**Effective electron mass as a selection criterion for crystals that contain sulfur**

Among 11 crystals that contain sulfur, the one with an effective electron mass of 0.69 mₑ, within 0.02 mₑ, is sought. The effective electron mass is calculated with PBEsol+D3 in GPAW for one candidate at a time. Prior to these calculations, all structures were relaxed with PBE+D3(BJ). For each candidate, the band gap obtained in earlier calculations is shown below.

| candidate | band gap (eV) |
|---|---|
| In2SeS (P-3m1) | 0.4 |
| Bi4Sb4Te5Se6S (Pm) | 0.3 |
| Al4Se3S (P3m1) | 1.1 |
| GeS2 (P4_2/nmc) | 1.0 |
| Al8Se5S3 (P3m1) | 1.1 |
| Al4Te2SeS (P3m1) | 0.8 |
| In2SeS (P-6m2) | 0.3 |
| Ga4Te2SeS (P3m1) | 0.4 |
| Ga3SeS2 (C2/m) | 1.1 |
| GaIn3S4 (P3m1) | 0.7 |
| Sn2SeS3 (P3m1) | 0.6 |

In earlier results for crystals that contain sulfur, the effective electron mass is mostly larger when the band gap is larger. The selection of candidates is based on this. A first calculation is made for Sn2SeS3, yielding 0.32 mₑ. A larger band gap is sought in the next candidate because the last result lies below the target. This leads to Al4Se3S, with 1.1 eV, which gives 0.70 mₑ. The target is thereby met within the tolerance, and this crystal is taken as the one looked for.